**Setting the band gap of Li4TiCO6 (C2) through the biaxial strain in the (001) plane**

The goal is a band gap of 4.736 eV for Li4TiCO6 (C2), within 0.007 eV. We look for the biaxial strain in the (001) plane that gives it. The runs use MS2 in VASP. One point on the geometry. The structures come from an earlier relaxation with r2SCAN. The catch is that runs exist for -3, -2, -1 and 0 % and for nothing in between.

First try: 0 %. That gives 4.575 eV.

At the extreme setting used first, the computed value is too low. The remaining settings lie on a single side, and -1 % is taken next. It gives 4.646 eV.

A linear estimate from the last two points puts the target near -2.3 %. We run at -2 %, the closest available setting. That gives 4.718 eV.

The value improved but has not reached the target. So we continue to -3 %, which gives 4.735 eV.

This is close enough to 4.736 eV. We are done, after four runs.

The table below lists every run described so far. They appear in the order in which they were done.

```
strain (%),band gap (eV)
0,4.575
-1,4.646
-2,4.718
-3,4.735
```